Calculations at the rSCAN level with GPAW were used to find the pressure for which the maximum zone-centre phonon frequency without LO shift of AlRh (CsCl type) equals 285 cm⁻¹ to within 2 cm⁻¹. No runs are possible at settings other than 0, 3, 6 and 12 GPa.

The first calculation, performed at 12 GPa, yielded 311 cm⁻¹. The first run sat at the edge of the available settings and exceeded the target. The search therefore moved inward to 6 GPa, where the result was 295 cm⁻¹. A straight line through the last two runs reaches the target at about 2.2 GPa. The nearest available setting, 3 GPa, gave 286 cm⁻¹. With this value, the target is reproduced within the tolerance, and the search was terminated.